The question addressed here is at which strain along [100] under uniaxial stress the Fermi velocity of CdSnS2 (P4/mmm) equals 6.739 ×10⁵ m/s to within 0.004 ×10⁵ m/s. Calculations with PBEsol in VASP are used to answer it. The available runs are restricted to the settings 0, +1, +2 and +3 %.

The first run, at +2 %, gives 6.673 ×10⁵ m/s. The value is too low, but one run alone does not indicate the direction of change, so a second run follows at +3 %, giving 6.741 ×10⁵ m/s.

This meets the target within the tolerance, and the search is concluded. An interpolation between the runs gives about +2.97 % for exactly 6.739 ×10⁵ m/s.